I am searching for the share of Ti replaced by Ta that brings the volume per atom of Ti2ZnSi (Pmmm) to 14.401 Å³, within 0.050 Å³. Each run is a PBEsol calculation in GPAW. My runs have to be done at one of 0, 25, 50, 75 and 100 %.

I started at 100 % and got 15.349 Å³. My starting point was already at the end of the range, and the result there was too high. That leaves only one direction to go, so the next run was 50 %, which gave 14.828 Å³. A straight line through the last two runs reaches the target at about 9 %. The nearest setting available is 0 %, which gives 14.386 Å³. That matches 14.401 Å³ within tolerance. Done.

Below is each run I described above, listed in the order of running.

```
share replaced (%)  volume per atom (Å³)
100                               15.349
50                                14.828
0                                 14.386
```